For InSe (R3m), the aim is a mean nearest-neighbour distance of 2.6269 Å, within 0.0020 Å, by adjusting the pressure. Each run is calculated with r2SCAN+D3(BJ) in VASP. Runs could be performed at 0, 1.5, 3 and 4.5 GPa and at no other settings.

The first run, at 0 GPa, gives 2.6441 Å.

The result is too high, and because pressure usually brings the atoms closer together, the search moves to 1.5 GPa, where the value is 2.6276 Å. The search thus ends after two runs, the target of 2.6269 Å being met within the tolerance.